Calculations with PBE in the unnamed plane-wave code were made, one candidate at a time, to find which of 12 crystals of space group R-3m had a refractive index of 2.7 within 0.1.

Values of the band gap from earlier calculations are given below for all candidates.

```
candidate	band gap (eV)
Y3In2N5	1.5
B6As	2.6
SrPbCl4	4.1
KYS2	2.4
Sc4GaN5	0.4
NaBiS2	1.4
B6P	2.5
LiHF2	8.1
B6Sb	2.0
AgHF2	1.7
NaHF2	6.8
LiBiS2	1.4
```

Previous results for crystals of space group R-3m indicated that the refractive index mostly fell as the band gap rose, those with a larger band gap having a lower refractive index. The search followed this. The first candidate was NaBiS2, with a refractive index of 2.9. The value was above the target. A larger band gap was needed, and B6Sb, at 2.0 eV, gave 2.9. Since the value exceeded the target, B6As, with its larger band gap of 2.6 eV, was taken next, giving 2.8. That result was within the tolerance, and the search among the crystals ended with this one.